**Searching among crystals of space group R3m for a target minimum direct gap**

The task is to find, among 11 crystals of space group R3m, a crystal whose minimum direct gap is 2.479 eV, within 0.100 eV. Each candidate is calculated in turn with LAK as implemented in VASP 6.6.1.

The table below lists the volume per atom of the candidates, as obtained in earlier calculations.

```
candidate	volume per atom (Å³)
LiBrO3	15.991
SrZrO3	14.623
AlInCdO4	12.606
KBrO3	16.636
MgZnSe2	25.163
Zn2TeSe	26.968
MgHgTe2	36.230
Mg2AsCl	26.810
Al2AsP	22.107
ScZnInO4	13.044
InAlSb2	33.986
```

In crystals of space group R3m, as earlier results show, those with a larger volume per atom mostly have a smaller minimum direct gap. The search is directed accordingly. For SrZrO3, the first candidate, the minimum direct gap comes out as 4.505 eV. The value exceeds the target, so we turn to a larger volume per atom and calculate MgZnSe2 (25.163 Å³), which yields 2.540 eV. With this result, the crystal sought has been found, after two runs in total.